There are 14 films with (110) faces to choose from. We want an ionisation energy of 6.14 eV, with a tolerance of 0.10 eV. VASP 6.6.1 computes one candidate at a time with TPSS. The crystal structures were relaxed beforehand with PBE. The table gives the band gap for each candidate. These values come from earlier calculations.

| candidate | crystal structure | film | band gap (eV) |
|---|---|---|---|
| Hf2Sn3O10(110) | – | 7 Å, Hf at the surface | 1.9 |
| Cs2PtI2Br4(110) | – | 8 Å, I at the surface | 1.1 |
| In2Ge2O7(110) | C2/m | 16.0 Å | 1.6 |
| Li3Sb(110) | Fm-3m | 13.9 Å | 1.2 |
| HgSe(110) | zinc blende | 11.1 Å | 0.4 |
| AlP(110) | zinc blende | 3.9 Å | 2.4 |
| Li2BrCl(110) | P4/mmm | 10.7 Å | 5.6 |
| SiC(110) | zinc blende | 13.9 Å, H-capped | 1.7 |
| GaSb(110) | zinc blende | 13.2 Å | 0.4 |
| RbAu(110) | CsCl type | 11.9 Å | 1.0 |
| V2Cd2O7(110) | C2/m | 11.1 Å | 2.7 |
| InAs(110) | zinc blende | 13.1 Å | 0.6 |
| NbN(110) | I4_1md | 7.2 Å | 0.2 |
| Li3As(110) | Fm-3m | 19.5 Å | 1.3 |

For films with (110) faces, band gaps and ionisation energies mostly rise together in earlier results. So a larger band gap points to a higher ionisation energy. The choice follows this rule.

The first candidate is SiC(110). Its ionisation energy comes out as 5.10 eV. The result lies below the target. So we move to a larger band gap. V2Cd2O7(110), with 2.7 eV, gives 7.22 eV. A linear estimate asks for a band gap of about 2.2 eV. Of the remaining crystals, AlP(110) is nearest, with 2.4 eV. This gives 6.10 eV. The result meets 6.14 eV. So this crystal is the answer.